At which strain along [110] under uniaxial stress does the volume per atom of ZrAgGe (I4/mmm) reach 17.868 Å³, within 0.010 Å³? We answer this with PBEsol calculations in GPAW. Only the settings -0.5, 0, +0.5 and +1 % are available for runs.

Start with 0 %: the result is 17.900 Å³.

The value is too high. Since stretching a crystal usually gives it more volume, the next setting to try is -0.5 %, which gives 17.841 Å³. The target of 17.868 Å³ lies between the results for -0.5 % and 0 %, yet both miss the tolerance. We therefore report -0.5 %, the closer one, with 17.841 Å³. Drawing a line between the two results, we would reach the target near -0.27 %.